There are 10 crystals that contain zirconium to choose from, and the aim is a density of 7.261 g/cm³, within 0.200 g/cm³. Each candidate's density is computed separately at the MACE-MPA-0 level in MACE 0.3.16.

The table below gives the mean atomic mass of each candidate, which is known in advance.

```
candidate             mean atomic mass (u)
ZrHfSn2O6 (R3m)                      60.31
ZrNbWC3 (P3m1)                       67.33
Sr2ZrNbO6 (P4/mmm)                   45.54
ZrNbCN (P4mm)                        52.54
ZrHfTi2Se8 (Pmm2)                    83.10
ZrZn4Bi2As2 (P4/mmm)                102.28
ZrWO5 (Amm2)                         50.72
ZrHfNbN3 (P3m1)                      67.44
ZrHfWN3 (P3m1)                       82.60
Zr2CN (C2/m)                         52.12
```

For crystals that contain zirconium, previous results indicate that the density tends to be higher when the mean atomic mass is higher. This tendency informs which candidate is tried. The first candidate is ZrHfNbN3, whose density comes out at 9.622 g/cm³. To lower the result, a candidate with a lower mean atomic mass is needed, and Sr2ZrNbO6 (45.54 u) is calculated next, giving 5.327 g/cm³. Of the candidates not yet calculated, ZrNbCN, with a mean atomic mass of 52.54 u, lies nearest to the linear estimate of 55.40 u. It gives 7.306 g/cm³. As the value lies within the tolerance of the target, this crystal is the one sought, found after three runs.